To find which of 9 crystals that contain lead has a minimum direct gap of 0.7 eV within 0.1 eV, I calculated the minimum direct gap for one candidate at a time with revTPSS in VASP 6.6.1. The crystal structures were relaxed beforehand with r2SCAN, not with the method used for these values. The mean atomic mass of each candidate, known in advance, is listed here.

```
candidate	mean atomic mass (u)
ZnPb2Te2Se (P3m1)	136
ZrTiPb2O6 (Pmm2)	65
Ba3Nb2PbO9 (P6_3/mmc)	63
Mg3SnPb2Se6 (C2/m)	90
Ti2SnPb3O9 (Pm)	65
Pb5Te4Se (I4/mmm)	163
PbSO3 (P2_1/m)	57
BaZr2PbO6 (I-42m)	62
LuNbPb2O6 (P4/mmm)	78
```

Earlier results for crystals that contain lead show that those with a higher mean atomic mass mostly have a smaller minimum direct gap. That is a useful guide when choosing the next candidate.

The first candidate is BaZr2PbO6, and its minimum direct gap comes out at 3.4 eV.

To bring the value down, the next candidate needs a higher mean atomic mass. That is ZnPb2Te2Se, with 136 u, which gives 1.0 eV.

That is too high, so the next candidate should have a higher mean atomic mass: Pb5Te4Se, with 163 u. It gives 0.6 eV.

So this crystal is the one, found after three runs.